# Sr2HfSnO6 (P4/m): the pressure required for a prescribed lattice parameter c

We sought the pressure at which the lattice parameter c of Sr2HfSnO6 (P4/m) reaches 4.1095 Å, within 0.0030 Å, using PBEsol calculations in VASP 6.6.1. Runs can be carried out only at 0, 4, 8 and 12 GPa, with no intermediate settings.

At 0 GPa, the initial run returns 4.1323 Å. With the current value too high, the choice of the next setting follows from the fact that pressure usually shortens the lattice parameters. Accordingly, 4 GPa is calculated next and yields 4.1084 Å. This agrees with the target of 4.1095 Å within the tolerance, and the search therefore ends here. By interpolating between the calculated points, we estimate that exactly 4.1095 Å is reached near 3.82 GPa.